### Finding a target mean nearest-neighbour distance among crystals of space group R-3m

We look for a mean nearest-neighbour distance of 1.881 Å, within 0.040 Å, among 9 crystals of space group R-3m. Each candidate is calculated separately. The method is MACE-MPA-0, the program MACE.

We start from the mean atomic mass, which is known for all candidates:

\begin{tabular}{lr}
\hline
candidate & mean atomic mass (u) \\
\hline
EuZnSe2 & 93.82 \\
GeB4 & 23.17 \\
LiFe6Ge4 & 57.50 \\
LaCdPO & 74.57 \\
TiMn2B6 & 24.73 \\
Sc3S2 & 39.80 \\
KLuS2 & 69.55 \\
GaSb & 95.74 \\
KNdO2 & 53.83 \\
\hline
\end{tabular}

The mean atomic mass helps us here. In earlier results for crystals of space group R-3m, crystals with a higher mean atomic mass mostly also had a larger mean nearest-neighbour distance.

First we calculate KLuS2. Its mean nearest-neighbour distance is 2.833 Å. This is too high. So we pick a crystal with a lower mean atomic mass: TiMn2B6, with 24.73 u. It gives 1.896 Å. This is the crystal we want. It took two runs to find it.